Which of 11 crystals that contain oxygen has a minimum direct gap of 1.986 eV, within 0.090 eV? To find out, we calculate the minimum direct gap with PBEsol in VASP, one candidate at a time. For each candidate, the formation energy is known from previous calculations. These values are collected here.

```
candidate   structure  formation energy (eV/atom)
HfGe3O8          C2/m                       -2.19
ZrHfW2N4O4         Cm                       -1.78
Mg3ZnO4          Cmmm                       -2.47
TiZn2PbO6          R3                       -1.78
LaAlO3          P-6m2                       -2.79
KLiBi2O6           R3                       -1.19
HfSiO4          F-43m                       -3.12
ZrSn3O6        P4/mmm                       -1.90
Li3BiO4        Pmn2_1                       -1.58
MgZnCdO3       P2_1/m                       -1.71
TiSnO4           R-3m                       -2.21
```

A useful guide here comes from earlier results for crystals that contain oxygen. In these, a higher formation energy is mostly found together with a smaller minimum direct gap, and we chose candidates accordingly. The first candidate is HfSiO4, and its minimum direct gap comes out as 4.918 eV. We need to bring the value down, so the next crystal should have a higher formation energy. We pick ZrHfW2N4O4 (-1.78 eV/atom) and get 1.473 eV. The last two results define a straight line, which meets the target at a formation energy of about -1.98 eV/atom. Of the remaining candidates, ZrSn3O6 with -1.90 eV/atom is nearest to this, and it gives 1.717 eV. If the result changes linearly with the formation energy through the last two points, the target lies at about -2.03 eV/atom. We therefore take HfGe3O8, whose formation energy of -2.19 eV/atom is the closest left, and get 1.965 eV. With this result the crystal meets the requirement, and the search stops.